### Finding a crystal with a given elastic constant C44 among crystals of the CsCl type

Among 14 crystals of the CsCl type, we looked for a crystal whose elastic constant C44 came to 121 GPa, to within 3 GPa, running PET-OMat-S in UPET 0.3.1 for one candidate at a time.

Earlier calculations had already given us the mean nearest-neighbour distance of all the candidates. They are listed here.

| candidate | mean nearest-neighbour distance (Å) |
|---|---|
| TiNi | 2.602 |
| AlNi | 2.499 |
| MgSc | 3.115 |
| RuSi | 2.543 |
| ScRh | 2.799 |
| ZrCu | 2.827 |
| MnRh | 2.624 |
| LuRu | 2.883 |
| MgAu | 2.862 |
| HfCu | 2.800 |
| AlFe | 2.490 |
| MnCo | 2.469 |
| RhGe | 2.667 |
| GdIn | 3.294 |

Among crystals of the CsCl type, earlier results showed a larger mean nearest-neighbour distance mostly going with a lower elastic constant C44, and that guided which candidate we picked.

The first candidate was RhGe, and its elastic constant C44 came out as 21 GPa.

With the result below the target, we chose AlFe, which had a smaller mean nearest-neighbour distance at 2.490 Å, and got 131 GPa.

We drew a straight line through the last two points, which hit the target at a mean nearest-neighbour distance of about 2.506 Å. The closest remaining candidate was AlNi (2.499 Å), and it came out at 120 GPa.

So this crystal was the one, and the search ended.